**Finding a match in minimum direct gap among crystals that contain magnesium**

I wanted one of 10 crystals that contain magnesium with a minimum direct gap of 2.92 eV, within 0.10 eV. The candidates were calculated one by one with revTPSS in VASP. The structures themselves come from an earlier relaxation with r2SCAN, not with the method used here. Known mean atomic mass for all candidates:

| candidate | structure | mean atomic mass (u) |
|---|---|---|
| MgTi2O5 | Cmcm | 25.00 |
| Mg2TeSe | I-42d | 63.80 |
| MgZnSn2O6 | R3 | 42.31 |
| MgCd2Te3 | Imm2 | 105.32 |
| MgSnTeSe | Ima2 | 87.40 |
| MgCdS2 | P4/mmm | 50.21 |
| MgCd3O4 | Amm2 | 53.19 |
| MgZnSn4O10 | Amm2 | 45.28 |
| Mg4Hg2Te4SeS | C2 | 93.32 |
| Mg5CdO6 | P4/mmm | 27.49 |

Among crystals that contain magnesium, the earlier data show mean atomic mass and minimum direct gap mostly moving in opposite directions: a higher mean atomic mass usually means a smaller minimum direct gap. The choice of candidates follows that.

The first candidate is MgCdS2, and its minimum direct gap comes out at 1.64 eV. Since the result is below the target, I picked a crystal with a lower mean atomic mass, MgTi2O5 with 25.00 u, and got 2.98 eV. This one meets the target of 2.92 eV, so the search ends here after two runs.